Using PBE in VASP, we search for the biaxial strain in the (0001) plane at which the mean nearest-neighbour distance of Mg2Zn5CdSe8 (R3m) equals 2.4892 Å, give or take 0.0010 Å. Calculations are available only at -3, -2, -1 and 0 %, so the answer has to be one of these settings.

The search opens with a run at 0 %, which gives 2.5109 Å.

Because stretching a crystal usually moves its atoms apart and the current value is too high, the search moves to -1 %. The result there is 2.5047 Å.

From a straight line through the two latest points, the target should lie at roughly -3.5 %. A run at -3 %, the nearest setting to this, yields 2.4899 Å.

This is within the tolerance, so the search ends here.